# Crystals that contain lead and their transverse speeds of sound: finding a match

We're looking among 14 crystals that contain lead for one with a transverse speed of sound of 1.354 km/s, give or take 0.070 km/s. Each candidate is calculated with PBE in the unnamed code, one after the other.

Earlier calculations give us the mean nearest-neighbour distance for each candidate. They are collected here:

```
candidate,structure,mean nearest-neighbour distance (Å)
PbZrO3,cubic perovskite,2.27
GeSnPbC,Pmm2,2.39
Hf3Pb3N8,Imm2,2.18
HfTi2Pb3O9,P4mm,2.03
PbSO4,Pmn2_1,1.66
YPb3,Cu3Au type,3.46
Ba2TiPbO6,Fm-3m,2.20
PbF2,fluorite,2.60
SnPb6Se7,I4/mmm,3.08
Ti2CdPb,Pmmm,2.98
Cd2PbSe2S,P-3m1,2.87
CdPb4Te2Se3,Cm,3.08
RuPbO3,cubic perovskite,2.16
InPt5Pb,P4/mmm,2.84
```

Earlier results for crystals that contain lead show that those with a larger mean nearest-neighbour distance mostly have a lower transverse speed of sound. That gives us a way to choose the next candidate.

1. For the first run we take PbSO4 and get 1.784 km/s.
2. The result is above the target, so we pick a crystal with a larger mean nearest-neighbour distance, namely HfTi2Pb3O9 at 2.03 Å, and get 1.975 km/s.
3. The rule of thumb doesn't hold for HfTi2Pb3O9: the result got further from the target, so other things matter besides the mean nearest-neighbour distance. Since that's too high, we look for a larger mean nearest-neighbour distance. For PbF2 the mean nearest-neighbour distance is 2.60 Å, and the result is 1.731 km/s.
4. The value is above the target, so we move to Cd2PbSe2S, with its larger mean nearest-neighbour distance of 2.87 Å. It gives 1.871 km/s.
5. Against what the rule of thumb suggests, Cd2PbSe2S takes us further from the target, which shows the mean nearest-neighbour distance isn't the whole story. Since that's too high, we look for a larger mean nearest-neighbour distance. For YPb3 the mean nearest-neighbour distance is 3.46 Å, and the result is 0.980 km/s.
6. Since that's too low, we look for a smaller mean nearest-neighbour distance. For CdPb4Te2Se3 the mean nearest-neighbour distance is 3.08 Å, and the result is 1.314 km/s.

This is close enough to the target of 1.354 km/s, so the search can stop with this crystal.